Using PBE in VASP, we calculate the density of 12 crystals that contain beryllium one after another until one reaches 4.31 g/cm³ within 0.10 g/cm³. The table below lists the mean atomic mass of each candidate, which is known beforehand.

| candidate | structure | mean atomic mass (u) |
|---|---|---|
| Be7Te | P-62m | 24 |
| BeSe | P6_3/mmc | 44 |
| ZnBe2O3 | P-6m2 | 22 |
| Zn5BeSe6 | C2 | 67 |
| Be3S5 | P6/mmm | 23 |
| Be3Se2S | P6_3mc | 36 |
| BePtC3 | cubic perovskite | 48 |
| Be2Se | P6_3/mmc | 32 |
| BeBr3 | Cu3Au type | 62 |
| Be3Se2S | I4/mmm | 36 |
| BeB2P3 | C2 | 21 |
| NaBe4 | Pm-3m | 12 |

For crystals that contain beryllium, earlier results link a higher mean atomic mass to a higher density in most cases, which directs the search.

We start with BeSe, whose density comes out at 3.27 g/cm³. Since the result is too low, the next candidate has a higher mean atomic mass. For BeBr3 (62 u), we obtain 4.28 g/cm³. This crystal is the one sought, and the search ends.